This section asks one question. What biaxial strain in the (0001) plane gives MgS (P6_3mc) a volume per atom of 22.66 Å³, within 0.05 Å³? Runs with LDA in SIESTA 5.4.2 settle it. The calculations can be done at -2, -1, 0, +1 and +2 % only.

The search begins at 0 %, with a result of 22.40 Å³. The current result is too low. Because stretching a crystal usually gives it more volume, the search turned to +1 %, which gave 22.63 Å³. The result lies within the tolerance. No further runs are needed.